I ask at which share of Si replaced by Sn the volume per atom of SiO2 (rutile) reaches 12.0 Å³, within 0.2 Å³, and answer this with rigid-ion Morse calculations in LAMMPS 22 Jul 2025. I could only run calculations at 0, 25, 50, 75 and 100 %, so the answer is restricted to these settings.

I begin at 0 %, where I find 8.4 Å³.

My first result, obtained at one limit of the settings, was below the target. With only one direction left to explore, I ran 50 % next and obtained 10.2 Å³.

The last step went in the right direction but not far enough, so I continue to 75 %. This gives 11.1 Å³.

The last two runs, joined by a straight line, put the target at roughly 100 %. At 100 %, the nearest available setting, I find 12.0 Å³.

This is close enough to 12.0 Å³ to meet the tolerance, and I stopped there.